The question was which biaxial strain in the (001) plane brings the band gap of SnF4 (I4/mmm) to 4.066 eV, give or take 0.005 eV. I answered it with r2SCAN+D3(BJ) runs in VASP. Keep in mind that the settings are limited to -1.6, -0.8, 0, +0.8 and +1.6 %.

I started at −0.8 %. That gave 4.089 eV. That was above the target, and one run can't show the direction. A second run at +0.8 % gave 4.044 eV. Drawing a straight line through the last two points gives about +0.02 %. The closest I could run was 0 %, which gave 4.066 eV. This lies within the tolerance of the target. The search took three runs.

For reference, this is the full list of runs in the order they were done.

| strain (%) | band gap (eV) |
|---|---|
| −0.8 | 4.089 |
| 0.8 | 4.044 |
| 0 | 4.066 |